We have 12 crystals of four elements and want one with a longitudinal speed of sound of 6.192 km/s, give or take 0.100 km/s. The longitudinal speed of sound is calculated with PET-OMat-S, using UPET, for one crystal at a time.

For every candidate we already know the mean atomic mass, as the following table shows.

```
candidate	structure	mean atomic mass (u)
Ta3NbN4O4	Cm	63
Al2InB5N8	I-4m2	21
HfNiRu2Si4	Pm	69
HfNi4AsP	Cmmm	74
Sc2FeBiO6	R3	45
TiSn3Se2S6	C2	63
Ni2Pt2Si3Ge	Pm	83
MnFe2Ni6Pd3	Pmm2	70
ZnCdHgSe3	C222	103
AlGa2As2P	I-4m2	58
Sc3Al2InN6	P31m	32
TaPb2BiO6	C2/m	90
```

For crystals of four elements, earlier results give a useful rule: the mean atomic mass and the longitudinal speed of sound mostly move in opposite directions, so a higher mean atomic mass points to a lower longitudinal speed of sound. We let this guide the search.

The first candidate is Sc3Al2InN6, and its longitudinal speed of sound comes out as 7.517 km/s.

The result is above the target, so the next candidate should have a higher mean atomic mass. We take AlGa2As2P, whose mean atomic mass is 58 u, and get 5.354 km/s.

A linear estimate from the last two results points to a mean atomic mass near 48 u. The closest remaining candidate is Sc2FeBiO6 (45 u), which gives 6.160 km/s.

This result agrees with 6.192 km/s within the tolerance, and the search ends with this crystal after three runs.